### RbGeI3 (cubic perovskite): pressure required for a given minimum direct gap

For RbGeI3 (cubic perovskite), the pressure giving a minimum direct gap of 0.23 eV, to within 0.02 eV, was sought through a series of calculations with PBE in VASP. At no setting other than 0, 0.5, 1, 1.5 and 2 GPa was a run possible.

Starting at 0 GPa, the calculation returned 0.59 eV. The value from the first run was too high, and that run had already used a setting at the limit of the range. This left settings on one side only. The run with 0.5 GPa gave 0.50 eV. A straight line through the last two runs reached the target at about 2.00 GPa. The nearest available setting, 2 GPa, gave 0.24 eV. This was within the tolerance, and the search ended.